Aim: the share of Zn replaced by Mg that brings the lattice parameter a of ZnO (wurtzite) to 3.2925 Å, within 0.0001 Å. Method: CHGNet 0.3.0 in the chgnet package. The protocol allows runs at 0, 5.56, 12.5 and 25 % and at no other settings.

The first run, at 25 %, gives 3.3027 Å. 5.56 % is my second choice: the first run sat at one end of the available settings and returned a value that was too high, so the remaining options all lie on one side. The run with 5.56 % gives 3.2928 Å.

The last step went the right way, but not far enough. I go on to 0 % and obtain 3.2925 Å. With 3.2925 Å at 0 %, the target of 3.2925 Å is met. I needed three runs.